Here the question is which of 9 crystals that contain sodium reaches an effective hole mass of 1.03 mₑ, within 0.04 mₑ. The candidates are calculated with PBEsol in CP2K 2026.2, one at a time. These calculations start from structures that had been relaxed with PBE, not with the method used for the values themselves.

We begin with what is already known. Earlier calculations provide the band gap for every candidate, and these values are collected here.

| candidate | band gap (eV) |
|---|---|
| NaLiNbPS6 (R3) | 0.71 |
| K2NaAlAsP (Ima2) | 1.14 |
| NaAu7O4 (C2/m) | 0.46 |
| RbNaAu6S4 (Cm) | 0.96 |
| NaS (P-62m) | 0.67 |
| NaLuTi2O6 (Amm2) | 2.43 |
| Na2NbPS6 (R3) | 0.53 |
| K4Na2Al2As3P (Cm) | 1.03 |
| K4Na2Al2AsP3 (Cm) | 1.25 |

For crystals that contain sodium, a larger band gap has mostly gone together with a larger effective hole mass in earlier results. We use this to decide which candidate to try. Our first choice is K4Na2Al2AsP3, and its effective hole mass turns out to be 2.11 mₑ. This is too high, so a crystal with a smaller band gap comes next: NaAu7O4, with 0.46 eV. It gives 0.42 mₑ. Joining the last two results with a straight line points to a band gap near 0.75 eV. The closest remaining candidate is NaLiNbPS6, at 0.71 eV, which yields 1.28 mₑ. A straight line through the last two results puts the target at a band gap of about 0.64 eV. Of the remaining candidates, NaS comes nearest, with 0.67 eV, and gives 1.04 mₑ. With this result the search ends: this crystal is the one that was looked for.